The task: find, among 13 crystals that contain carbon, a crystal whose density equals 10.90 g/cm³ to within 0.40 g/cm³. PBEsol calculations in VASP 6.6.1 handle one candidate at a time.

The table below lists the known mean atomic mass of each candidate.

```
candidate  structure  mean atomic mass (u)
CaMgSiCO6         R3                 20.05
Hf2W2CN3       P-6m2                 97.34
Si2GeC         P-4m2                 35.20
Nb2V2CN3        Cmmm                 42.72
TiTa3C4        Pm-3m                 79.85
Li4C2SO5          C2                 13.65
Ni6Cu2C        Fm-3m                 54.58
La2H2C         I-4m2                 58.37
TiNb5W2C4         Pm                 77.34
Zr2Hf4C5N         Cm                 80.87
TaNbC           P2/m                 95.29
TiCrCN           R3m                 31.47
Zr2Hf2C3N     I4/mmm                 73.68
```

To choose candidates, we use a trend from earlier results: among crystals that contain carbon, a higher mean atomic mass mostly comes with a higher density. The search begins with Nb2V2CN3 and obtains 7.29 g/cm³. The result falls short of the target. Next comes Zr2Hf2C3N, whose mean atomic mass is higher at 73.68 u, and it yields 9.98 g/cm³. Fitting a straight line to the last two results places the target at a mean atomic mass of about 84.27 u. Zr2Hf4C5N, at 80.87 u, is the closest of those left, and its result is 10.96 g/cm³. The result satisfies the target 10.90 g/cm³, so the search ends here. It takes three runs.